The aim is to find the strain along [11-20] under uniaxial stress that gives HfTe2 (CdI2 type) a Fermi velocity of 4.39 ×10⁵ m/s, within 0.02 ×10⁵ m/s. This is worked out with a series of calculations using rev-vdW-DF2 in VASP. Results can be obtained for -1.6, -0.8, 0, +0.8 and +1.6 % and nothing in between.

We start at 0 % and get 4.58 ×10⁵ m/s. The value is above the target, and it is not yet clear which way the setting should change. At +1.6 % the result is 4.39 ×10⁵ m/s. This is close enough to the target of 4.39 ×10⁵ m/s, and the search stops.